# Finding the biaxial strain in the (001) plane that gives Sr2MoO4 (I4/mmm) the wanted in-plane stress

The aim is to find the biaxial strain in the (001) plane at which Sr2MoO4 (I4/mmm) reaches an in-plane stress of 5.573 GPa, to within 0.600 GPa. We use PET-OMAD-S calculations, run in UPET. Calculations are only available at the following settings: -3, -1.5, +1.5 and +3 %.

At +3 %, the first run gives 6.938 GPa. The value so far is too high. Since more stretching needs more tensile stress, the next setting to try is −1.5 %, which gave −5.112 GPa.

The target lies between the results at −1.5 % and +3 %, so we try +1.5 %, which lies between them. It gives 4.017 GPa. This one does not resolve. The target, 5.573 GPa, falls between the results for the neighbouring settings +1.5 % and +3 %, and both are outside the tolerance. +3 % is the closer of the two, giving 6.938 GPa. A straight-line estimate places the target at about +2.3 %.